### Finding the right biaxial strain in the (100) plane for a chosen density in HfNb2VN4 (P2/m)

At which biaxial strain in the (100) plane does the density of HfNb2VN4 (P2/m) reach 9.14 g/cm³, give or take 0.01 g/cm³? Calculations with r2SCAN in VASP 6.6.1 can answer that. Results can be obtained for -1.6, -0.8, 0, +0.8 and +1.6 % and nothing in between.

We start at 0 % and get 9.22 g/cm³.

Physics gives a clear hint here, since stretching a crystal usually lowers its density. As the value so far is too high, the next step is +0.8 %, which yields 9.15 g/cm³. That is close enough, and the search ends.